Among 12 crystals of space group Pmmm that contain silicon, one with a density of states near the Fermi level of 0.50 states/eV per atom is sought. The tolerance is 0.01 states/eV per atom. Calculations run one by one with the unnamed plane-wave code and PBEsol.

The mean nearest-neighbour distance of every candidate is known from earlier calculations. It is listed below.

| candidate | mean nearest-neighbour distance (Å) |
|---|---|
| HfTiSi2 | 2.6791 |
| ZrHf2NbSi4 | 2.6710 |
| HfCoSi2 | 2.6631 |
| TaCoSi2 | 2.5725 |
| Ti3VSi4 | 2.5554 |
| Ti2SiGe | 2.6147 |
| HfTi3Si4 | 2.6219 |
| TiPdSi2 | 2.6193 |
| TiIrSi2 | 2.6042 |
| HfTaSi2 | 2.6377 |
| Ti3MoSi4 | 2.5608 |
| Ti3TaSi4 | 2.5851 |

Among crystals of space group Pmmm that contain silicon, a larger mean nearest-neighbour distance mostly goes with a lower density of states near the Fermi level. This rule comes from earlier results. It is used to pick the next candidate.

For TiIrSi2, the first candidate, the density of states near the Fermi level is 0.54 states/eV per atom.

The target is lower. Hence HfTaSi2 is tried, whose mean nearest-neighbour distance is larger at 2.6377 Å. Its value is 0.50 states/eV per atom.

This crystal meets the target of 0.50 states/eV per atom. The search ends here.